Calculations with Stillinger-Weber in LAMMPS 22 Jul 2025 are used to identify which of 14 crystals that contain tellurium reaches a Young's modulus of 95 GPa, within 2 GPa. The candidates are treated one at a time.

The table below lists the candidates together with their volume per atom, as obtained in earlier calculations.

| candidate | structure | volume per atom (Å³) |
|---|---|---|
| HgTe | wurtzite | 33.7 |
| Cd3Te2S | P3m1 | 30.7 |
| Cd3Hg2Te5 | R3m | 33.9 |
| Zn4HgTeSe4 | Imm2 | 25.0 |
| Zn2Hg2Te3S | Pmm2 | 28.5 |
| ZnCd2TeSeS | Pmn2_1 | 26.9 |
| Zn6Cd6TeSe2S9 | P31m | 23.4 |
| Cd6TeSeS4 | C222 | 26.7 |
| Zn2Cd3HgTe6 | Cm | 32.0 |
| Zn7Hg2Te6S3 | Cm | 26.5 |
| ZnCd2Te3 | P3m1 | 31.9 |
| Hg4Te2SeS | Aem2 | 29.9 |
| Zn3CdHg2Te3Se3 | P31m | 27.7 |
| Cd4TeSeS2 | Pm | 27.6 |

Among crystals that contain tellurium, previous calculations indicate that a larger volume per atom usually goes with a lower Young's modulus. This trend informs which candidate to examine next.

The first candidate is Zn2Cd3HgTe6, whose Young's modulus comes out as 51 GPa. The last result lies below the target, which points to a crystal with a smaller volume per atom. Zn6Cd6TeSe2S9, at 23.4 Å³, produces 96 GPa. With this value close to 95 GPa, the search has found its crystal after two runs.